For ReO3 (ReO3 type), we look for the strain along [001] under uniaxial stress that brings the volume per atom to 12.890 Å³, within 0.020 Å³. Each run uses LDA in GPAW. The settings we can actually compute are -1, 0, +1 and +2 %, and that is the full list.

We start at +1 % and get 12.783 Å³. Right now we are too low. Here the physics helps: stretching a crystal usually gives it more volume. That points us to +2 %, which gives 12.890 Å³. We are within the tolerance now, so we can stop. In total it takes two runs.